Search among crystals of space group P3m1 for a crystal with a set basal-plane lattice thermal conductivity at 300 K

Among 13 crystals of space group P3m1, a crystal with a basal-plane lattice thermal conductivity at 300 K of 76.6 W/(m K), within 4.0 W/(m K), is sought. Candidates are calculated one after the other with PET-MAD-S 1.6 in UPET 0.3.1. The Debye temperature of each candidate, as known from earlier calculations, is listed in the following table.

| candidate | elastic Debye temperature (K) |
|---|---|
| ScIn5N6 | 388.70 |
| GaAlAs2 | 348.56 |
| Al3SbAsP | 364.79 |
| ScAl5N6 | 774.98 |
| Zn3CdTe2Se2 | 216.97 |
| In6SbAs3P2 | 239.05 |
| ScGa5N6 | 560.81 |
| GaInSbAs | 245.68 |
| Al2GaInSb4 | 242.90 |
| MgZn3Te2Se2 | 234.31 |
| AlIn2AsP2 | 307.41 |
| Al2BSbP2 | 474.78 |
| In3SbAsP | 228.39 |

The selection is guided by a trend seen in earlier results for crystals of space group P3m1: where the Debye temperature is higher, the basal-plane lattice thermal conductivity at 300 K is mostly higher as well. A first calculation was made for GaInSbAs, giving 10.3 W/(m K). To bring the result up, a candidate with a higher Debye temperature is needed. The next calculation is for ScGa5N6, with a Debye temperature of 560.81 K, and gives 99.5 W/(m K). A linear estimate from the last two results places the target near a Debye temperature of 479.91 K. The closest remaining candidate is Al2BSbP2, at 474.78 K, for which 74.3 W/(m K) was obtained. This crystal is therefore taken to be the one sought, and the search is concluded after three runs.